## Determination of the share of Sb replaced by As at which InSb (zinc blende) attains a specified maximum zone-centre vibration frequency

The maximum zone-centre vibration frequency of InSb (zinc blende) is to be brought to 195.9 cm⁻¹, within 2.0 cm⁻¹, by adjusting the share of Sb replaced by As. Each run is an r2SCAN calculation in VASP 6.6.1. The available runs are limited to the settings 0, 25, 50, 75 and 100 %.

A first run at 100 % gives 211.0 cm⁻¹. At the extreme setting used first, the value was too high. This leaves only the settings on one side to be tried. The run at 50 % gives 196.1 cm⁻¹. This falls within the tolerance of the target, so the search ends.